Biaxial strain in the (001) plane and the density of GaInO3 (C2/m)

The aim is to find the biaxial strain in the (001) plane for which GaInO3 (C2/m) has a density of 6.10 g/cm³, to within 0.02 g/cm³. Calculations with PBEsol, carried out in VASP, serve this purpose. Calculations can be performed only at the following settings: -3, -1.5, 0, +1.5 and +3 %.

The first run, at 0 %, gives 6.24 g/cm³.
It is known that stretching a crystal usually lowers its density. As the value at this stage is too high, the search proceeds to +1.5 %, which gives 6.11 g/cm³.
The result is therefore close enough to the target of 6.10 g/cm³, and the search ends after two runs.